The task is to find, among 16 crystals of space group P-6m2 that contain manganese, a crystal whose maximum atomic spin moment is 3.97 μB, to within 0.10 μB. Each candidate is calculated in turn with PBE in GPAW 26.7.0.

For each candidate, the volume per atom is known from earlier calculations:

```
candidate   volume per atom (Å³)
Mn4SbAs3                    17.0
Mn2SbAs                     18.0
TaMnFe4                     12.8
Mn2TeO                      16.5
YMn6Ge4Sn2                  15.7
Sc3Mn3Sn2                   19.0
NbMnFe4                     12.8
CaMg4Mn                     24.5
MnZnAl9W                    16.1
Mn2TeS                      19.5
Mn2BiBr                     25.0
Mn4Sb3As                    19.2
VMnAlC                      11.5
MnBC                         8.2
Mn2PI                       20.0
Zr3Mn3Sn2                   19.2
```

Since earlier results for crystals of space group P-6m2 that contain manganese show that a larger volume per atom mostly goes with a larger maximum atomic spin moment, we can use the volume per atom to guide the choice.

For the first candidate, Mn4SbAs3, the maximum atomic spin moment is 2.97 μB.

As the value falls short of the target, a crystal with a larger volume per atom is chosen next. This is CaMg4Mn, at 24.5 Å³, and the result is 3.95 μB.

Since the result lies within the tolerance of the target, this is the crystal we were searching for.